At what share of Br replaced by Cl does the maximum atomic spin moment of CrBr3 (single layer) come to 3.099 μB, to within 0.004 μB? I looked for it with PBE, run in PySCF. The structures were not relaxed with the method used here. That step was done with PBEsol. At the moment the only settings I can compute are 0, 33.3, 50, 83.3 and 100 %.

At 0 %, the first result is 3.183 μB.
Since the first run already used a setting at the end of the range, there was nowhere to go but back. Its value had been too high. I moved to 33.3 %. That run gives 3.153 μB.
A linear estimate through the last two runs points to about 93 %. 100 % is the nearest setting available, and it gives 3.096 μB.
This one is within the tolerance. The search is finished.

This table gives each run in the order I made it.

| share replaced (%) | max. spin moment of an atom (μB) |
|---|---|
| 0 | 3.183 |
| 33.3 | 3.153 |
| 100 | 3.096 |